Suppose a bulk modulus of 299.7 GPa is required, within 3.0 GPa. Which of 12 crystals that contain nitrogen provides it? We calculate candidates one at a time, using tblite with GFN1-xTB. Earlier calculations give the following values of volume per atom for the candidates.

```
candidate          volume per atom (Å³)
HfSi5N8 (R-3m)                    9.414
Ti2VCN2 (C2/m)                    8.704
B6AsN5 (Cm)                       7.152
HfSi4GeN8 (F-43m)                 9.886
B3AsN2 (Cm)                      10.277
GaB4P2N3 (R3m)                    9.673
GaIn3AsN3 (Amm2)                 18.108
V5CN4 (I4/m)                      8.365
HfTi5C3N3 (Cm)                    9.809
HfTi3C3N (R3m)                   10.098
Si4GePbN8 (I-4)                  11.649
HfTi4N5 (R-3m)                    9.369
```

Among crystals that contain nitrogen, earlier results show that the bulk modulus is mostly lower where the volume per atom is larger. This rule guides the search.

1. We begin with HfTi5C3N3 and obtain 229.0 GPa.
2. Too low, then. Next is B6AsN5, whose volume per atom of 7.152 Å³ is smaller, and it yields 299.3 GPa.

The search ends with B6AsN5 at 299.3 GPa, after two runs.